### Finding a crystal with a given Young's modulus among crystals that contain molybdenum

Among 14 crystals that contain molybdenum, I searched for one whose Young's modulus is 309.5 GPa to within 8.0 GPa. Each candidate was calculated separately with PET-MAD-S 1.6 in UPET. For each candidate, the volume per atom from earlier calculations is as follows.

```
candidate	structure	volume per atom (Å³)
NbMo5	P4/mmm	16.1
Nb3Mo3C2N4	P-3m1	10.7
Al4CuMo	I4/mmm	17.5
NbMo3As4	Pm	16.8
WMo3N4	Fmm2	10.1
NaLiMo2O6	R32	10.8
Ta2Mo	Fmmm	17.2
TaNbMo4	Cmmm	16.4
WMoSiB	P3m1	13.0
IrMoO5	Amm2	12.9
WMoSiGe3	Cm	14.6
TiMoN2	R3m	11.8
VMoGe4	Cmme	14.7
W2MoS3O6	Cmmm	18.1
```

I guide the choice by a trend seen in earlier results for crystals that contain molybdenum: those with a larger volume per atom mostly have a lower Young's modulus.

I started with Nb3Mo3C2N4 and obtained 402.2 GPa.

Since the value exceeds the target, I took WMoSiB, whose volume per atom is larger at 13.0 Å³. The result was 347.0 GPa.

The two latest results, joined by a straight line, point to a volume per atom of roughly 14.6 Å³. I chose WMoSiGe3, whose volume per atom of 14.6 Å³ is closest, and got 343.0 GPa.

The result is above the target. Next came NbMo5, with a larger volume per atom of 16.1 Å³, which gave 228.6 GPa.

From a straight line through the last two results, the target lies at a volume per atom of about 15.0 Å³. The run for VMoGe4, the nearest remaining candidate at 14.7 Å³, gave 306.4 GPa.

The calculation for VMoGe4 gave 306.4 GPa, which meets the target of 309.5 GPa. The search took five runs.